At which share of Sb replaced by P does the linear thermal expansion coefficient at 300 K of AlSb (zinc blende) reach 3.6 ×10⁻⁶/K, within 0.1 ×10⁻⁶/K? We answer this with PBE calculations in VASP. The setting can take the values 0, 25, 50, 75 and 100 %, and runs at intermediate settings are not possible.

At 0 %, the first result is 5.0 ×10⁻⁶/K. Run one was made at the edge of the available settings. Its value was too high, which leaves settings on one side only. Setting 25 % comes next and gives 4.8 ×10⁻⁶/K. Since the last step fell short, we go on to 50 %, which returns 4.6 ×10⁻⁶/K. Going further in the same direction, the run at 100 % gives 3.6 ×10⁻⁶/K. That meets the target of 3.6 ×10⁻⁶/K within the tolerance. The search ends after four runs.